The pressure at which the minimum optical phonon frequency of Mg2ZnCdO4 (R-3m) equals 106 cm⁻¹, to within 1 cm⁻¹, is found by calculations in VASP 6.6.1 with PBEsol. Admissible settings: 0, 5, 10 and 15 GPa. No intermediate values can be computed.

The first run, at 0 GPa, gives 88 cm⁻¹. The first run lies at a limit of the range, and its result is too low. Only one direction is left. The run at 5 GPa gives 94 cm⁻¹. A line through the last two points meets the target at about 15.0 GPa. The run at 15 GPa, the nearest setting, yields 106 cm⁻¹. The result lies within the tolerance, and the search stops here, after three runs.

The runs described above are listed below in the order in which they were made.

```
pressure (GPa)  min. optical phonon at Γ (cm⁻¹)
0                                            88
5                                            94
15                                          106
```